Target: a volume per atom of 10.262 Å³ ± 0.020 Å³ for Ge5SnN8 (R-3m). Runs with PBEsol in VASP vary the biaxial strain in the (11-20) plane until the target is met. Runs are possible only at -2.4, -1.6, -0.8 and 0 %.

At 0 %, the first result is 10.503 Å³. The current result is too high. It is known that stretching a crystal usually gives it more volume. This points to −1.6 %, which gives 10.252 Å³. With this result inside the tolerance, the search ends. It takes two runs in all.